# Solving for the pressure at which Ba2NbInO6 (P4/mmm) reaches a target density

The pressure is varied for Ba2NbInO6 (P4/mmm). The aim is a density of 6.764 g/cm³, with a tolerance of 0.010 g/cm³. GPAW computes each run with r2SCAN. The search is limited to the settings 0, 1.5, 3 and 4.5 GPa.

The search begins at 0 GPa. This gives 6.635 g/cm³.
The value so far is too low. We know that pressure raises the density. The next setting is therefore 3 GPa. It gives 6.763 g/cm³.
That lies within the tolerance. The search took two runs.